This entry determines the pressure at which Zr2TiGeO8 (Cm) attains a lattice parameter c of 6.5796 Å, within a tolerance of 0.0100 Å. The calculations use PET-MAD-S 1.6 and were run in UPET. Only the settings 0, 5, 10, 15 and 20 GPa are accessible to calculation.

At 0 GPa, the starting point, the result is 6.8559 Å. The value obtained so far is too high. Since pressure usually shortens the lattice parameters, the next run is made at 5 GPa, which gives 6.7671 Å. A linear estimate from the last two results places the target near 15.6 GPa. The run is therefore made at 15 GPa, the closest setting available, and yields 6.6246 Å. Drawing a straight line through the two most recent results, one expects the target at roughly 18.2 GPa. At 20 GPa, the nearest setting to this, the value is 6.5752 Å. It agrees with the target of 6.5796 Å within the tolerance, which concludes the search.